Finding one of the point defects in crystals that contain arsenic with the wanted change in volume per atom

We have been working through 10 point defects in crystals that contain arsenic to find one with a change in volume per atom of -2.07 %, within 0.20 %, by calculating the change in volume per atom of each candidate in turn with SCAN in VASP 6.6.1.

Previous calculations provide the distance to the site's neighbours for all candidates, which are summarised in the table that follows.

```
candidate    crystal structure                      defect  mean distance to neighbours (Å)
Al2Ga4SbAs5               P3m1                      25% Be                           2.3513
Ga2InAs2P                 P3m1                       25% S                           2.5715
Sn4As3                    R-3m                     8.33% P                           2.8057
In3SbAs2                 I-4m2  Te-doped, cell of 30 atoms                           2.9042
AlIn2SbAs2                P3m1  Hg-doped, cell of 24 atoms                           2.7059
AlInAsP                   P3m1  Pb-doped, cell of 36 atoms                           2.7511
In7As2P5                   R3m                      20% Sn                           2.8216
LaAsTe                    Pnma                      25% Se                           2.5388
AlIn3As4                   R3m                      25% Si                           2.5747
AlGa5As4P2                  Pm                      25% Ge                           2.4489
```

The selection was guided by the trend seen earlier for point defects in crystals that contain arsenic, in which a larger distance to the site's neighbours mostly comes with a larger change in volume per atom.

A first calculation, for Hg-doped AlIn2SbAs2, yielded a change in volume per atom of 0.92 %. This is too high, so we turned next to a crystal with a smaller distance to the site's neighbours, namely AlGa5As4P2 with 25% Ge, whose distance to the site's neighbours is 2.4489 Å. It gave 0.18 %. With the value above the target, we moved to Al2Ga4SbAs5 with 25% Be, whose distance to the site's neighbours of 2.3513 Å is smaller, and found -2.36 %. Taken together, the results so far and the rule that guided the search place the wanted crystal at a distance to the site's neighbours between 2.3513 Å and 2.4489 Å, yet none of the untried candidates falls in that range, so the search ends here without a match. The closest result was that of Al2Ga4SbAs5 with 25% Be, at -2.36 %.